## Finding the biaxial strain in the (0001) plane that gives Cd4TeSe2S (P3m1) the right density

The question is which biaxial strain in the (0001) plane gives Cd4TeSe2S (P3m1) a density of 5.735 g/cm³, within a tolerance of 0.020 g/cm³. Each step is a calculation with Stillinger-Weber, carried out in LAMMPS. Runs are available at -2, -1, 0, +1 and +2 % and at no other settings.

At 0 %, the opening run comes out at 5.611 g/cm³. It is known that stretching a crystal usually lowers its density. Since the value found so far is too low, the search shifts accordingly to -2 %, where the result is 5.769 g/cm³. Since the results at -2 % and 0 % bracket the target, the search moves to -1 %, in between them, and obtains 5.689 g/cm³. Settings -2 % and -1 % sit next to each other in the available range, and the target of 5.735 g/cm³ falls between their results. Neither is close enough to count, however. The best that can be offered is -2 %, which gives 5.769 g/cm³, together with a linear estimate of about -1.6 % for where the target would be reached.

Gathered in one place, the runs look like this, listed from first to last.

| strain (%) | density (g/cm³) |
|---|---|
| 0 | 5.611 |
| -2 | 5.769 |
| -1 | 5.689 |